Looking through films that contain tellurium for a given ionisation energy

We're looking among 14 films that contain tellurium for one with an ionisation energy of 5.57 eV, give or take 0.03 eV. Each candidate is calculated with LDA in VASP 6.6.1, one after the other.

From earlier calculations, we already know the band gap of each candidate:

| candidate | crystal structure | film | band gap (eV) |
|---|---|---|---|
| Pt2TeSeS2(010) | Cm | 3.8 Å | 0.441 |
| Pb3TeSeS(11-20) | P3m1 | 6.4 Å | 0.409 |
| ZnCd2Hg3Te6(010) | Cm | 13.5 Å | 0.833 |
| Cd2TeS(11-20) | P3m1 | 6.5 Å | 1.703 |
| Sb4Te3Se3(010) | Cm | 6.2 Å | 0.276 |
| Be2Cd2HgTe5(11-20) | R3m | 6.4 Å | 1.232 |
| Sb4Te5Se(110) | C2/m | 14.2 Å | 0.146 |
| Hg2TeS(11-20) | R3m | 4.3 Å | 1.229 |
| SnPbTe2(11-20) | R-3m | 8.9 Å | 0.526 |
| InTlTe2(101) | I4/mcm | 5.4 Å | 0.861 |
| Pb2TeSe(11-20) | R-3m | 8.8 Å | 0.796 |
| CdPbTeSe(11-20) | R3m | 6.4 Å | 1.528 |
| ZnCdTeSe(11-20) | R3m | 6.3 Å | 1.532 |
| GaIn3Te4(100) | I-42m | 8.2 Å | 0.347 |

The choice is guided by earlier results for films that contain tellurium, in which a larger band gap mostly came with a higher ionisation energy.

1. First we calculate Sb4Te3Se3(010). The result is 4.77 eV.
2. Since that's too low, we look for a larger band gap. For CdPbTeSe(11-20) the band gap is 1.528 eV, and the result is 5.13 eV.
3. Too low. We go to a larger band gap and take Cd2TeS(11-20), whose band gap is 1.703 eV. That gives 5.82 eV.
4. A straight line through the last two results puts the target at a band gap of about 1.640 eV. Of the crystals left, ZnCdTeSe(11-20) comes nearest with 1.532 eV, and it gives 5.57 eV.

With 5.57 eV, ZnCdTeSe(11-20) is within the tolerance, and we can stop after four runs.